The task is to find, among 14 crystals of three elements, one with a transverse speed of sound of 4.839 km/s, give or take 0.070 km/s. Candidates are calculated one by one with vdW-DF-cx in SIESTA. Previous calculations supply the mean nearest-neighbour distance of all the candidates, gathered in the table below.

| candidate | structure | mean nearest-neighbour distance (Å) |
|---|---|---|
| Cd4Te3Se | P-43m | 2.72 |
| Li4H3I | Pm-3m | 2.54 |
| AgAuPd2 | C2/m | 2.81 |
| Na4BrF3 | Pm-3m | 2.61 |
| Sr3PbO | Pm-3m | 2.78 |
| Na4Br3F | Pm-3m | 2.90 |
| Ba3PbO | Pm-3m | 2.95 |
| GeSnPb2 | P-4m2 | 2.83 |
| GaAlN2 | P3m1 | 1.92 |
| CsRb3Cl4 | Im-3m | 3.39 |
| LiLuCu2 | Heusler | 2.76 |
| Li4HI3 | Pm-3m | 2.91 |
| Ta2VMn | P2/m | 2.61 |
| ScPdP | half-Heusler | 2.58 |

The choice is guided by what earlier results show for crystals of three elements: those with a larger mean nearest-neighbour distance mostly have a lower transverse speed of sound. We start with Sr3PbO, which gives 2.571 km/s. Since the value is below the target, a crystal with a smaller mean nearest-neighbour distance comes next. GaAlN2, whose mean nearest-neighbour distance is 1.92 Å, yields 4.867 km/s. This crystal is the one the search set out to find.